The 11 films with (100) faces that contain nitrogen are searched for a minimum direct gap of 0.9 eV, within 0.1 eV, by calculating one candidate at a time with PBEsol in VASP. For each candidate, the mean nearest-neighbour distance from earlier calculations is as follows.

```
candidate         crystal structure                    film  mean nearest-neighbour distance (Å)
AlB2N3(100)                   I-4m2                   6.8 Å                                 1.59
In3AsPN(100)                   Imm2                   4.0 Å                                 2.31
Ca2ZnN2(100)                 I4/mmm                   3.6 Å                                 1.97
AlGa2N3(100)                 Cmc2_1                   9.5 Å                                 1.88
NaLiAsPN4(100)                  I-4                  12.4 Å                                 1.79
AlGa2As2N(100)                 Imm2                   3.7 Å                                 2.13
Sc2AlN3(100)                 Cmc2_1                   5.3 Å                                 1.97
MgSiN2(100)                  Pna2_1                  13.2 Å                                 1.79
Si2CN4(100)                    Aea2                  11.0 Å                                 1.48
GaNO4(100)                      I-4                   4.5 Å                                 1.42
Si2Ge2PN3O2(100)                  –  10 Å, P at the surface                                 1.74
```

The choice is guided by earlier results for films with (100) faces that contain nitrogen: where the mean nearest-neighbour distance is larger, the minimum direct gap is mostly smaller.

For Si2CN4(100), the first candidate, the minimum direct gap is 3.7 eV. To bring the value down, AlGa2As2N(100) with a larger mean nearest-neighbour distance (2.13 Å) is calculated next: 0.4 eV. Too low. Next is Sc2AlN3(100), whose mean nearest-neighbour distance is smaller at 1.97 Å, giving 0.9 eV. With the result inside the tolerance of the target, this crystal is the one sought. The search took three runs.